On the pressure required for a given band gap of PbTiO3 (P4mm)

Calculations with PBEsol, performed in VASP, are used to determine the pressure at which PbTiO3 (P4mm) attains a band gap of 1.570 eV, to within 0.010 eV. The set of settings at which calculations were possible is limited to 0, 4, 8 and 16 GPa.

The starting point is 0 GPa, for which the calculation returns 1.649 eV. A value that is too high at an extreme setting leaves only one direction open. Accordingly, 4 GPa was examined next, and it gave 1.566 eV. This value meets the target of 1.570 eV within the tolerance, so no further runs are required. Interpolating between the calculated points, a value of exactly 1.570 eV would correspond to roughly 3.81 GPa.